Using PBE in VASP, we look for the strain along [110] under uniaxial stress at which PbTiO3 (P4mm) has a minimum direct gap of 2.820 eV, give or take 0.006 eV. In this workflow the setting can take the values -1.5, -0.75, 0, +0.75 and +1.5 % and nothing in between.

We start at 0 % and obtain 2.884 eV. The result lies above the target. A second run at +1.5 % is needed to find the direction, and it gives 2.934 eV. A linear estimate based on the last two runs points to about −1.92 %. At −1.5 %, the closest setting available, we obtain 2.824 eV. With that, the target is reached within the tolerance and the workflow stops.